The search covers 12 films that contain indium, with a target electron affinity of 4.40 eV and a tolerance of 0.05 eV. The electron affinity of one candidate at a time is calculated with PBEsol in GPAW. The calculations used structures previously relaxed with r2SCAN.

The band gap of each candidate is known from earlier calculations and is listed below.

```
candidate           crystal structure    film  band gap (eV)
GaInAs2(11-20)                   P3m1   8.3 Å           1.28
LiInO2(110)                  I4_1/amd   4.6 Å           1.02
Ga2In2SbAs3(010)                   Cm  10.6 Å           0.65
Al2InBi2As(010)                    Cm   4.5 Å           1.30
InAlN2(11-20)                    P3m1   8.3 Å           0.82
GaIn2SbAs2(010)                    Cm   6.4 Å           0.34
In2AsN(100)                    Pmn2_1   3.9 Å           1.72
AlGaIn2P4(010)                     Cm  10.1 Å           1.05
Ga3InSb2As2(11-20)               P3m1  10.7 Å           0.67
InTlS2(100)                    I4/mcm  15.5 Å           0.93
AlIn2As3(010)                    Imm2  18.9 Å           0.71
GaInTeS2(010)                    Imm2  15.0 Å           1.79
```

The choice of candidates follows a trend seen in earlier results for films that contain indium, where a larger band gap mostly goes with a smaller electron affinity. The calculation for LiInO2(110), chosen first, gives an electron affinity of 3.93 eV. Too low. Moving to a smaller band gap, the next candidate is Ga2In2SbAs3(010) (0.65 eV), with a result of 4.06 eV. With the result too low, the search turns to a smaller band gap. GaIn2SbAs2(010), with 0.34 eV, gives 4.42 eV. The result agrees with the target of 4.40 eV within the tolerance. The search ends with this crystal.